# Finding the strain along [100] under uniaxial stress that gives Pt4Si3Ge (Pm) the wanted volume per atom

Calculations with UPET 0.3.1 at the PET-OMAD-S level are employed to determine the strain along [100] under uniaxial stress at which the volume per atom of Pt4Si3Ge (Pm) equals 15.23 Å³ within 0.01 Å³. It should be kept in mind that the available settings are limited to -2, -1, 0, +1 and +2 %.

The first run, at 0 %, gives 15.19 Å³.

The result so far was too low, and since stretching a crystal usually gives it more volume, the next run used +1 %, which gave 15.23 Å³. This lies within the tolerance, and the search ended there.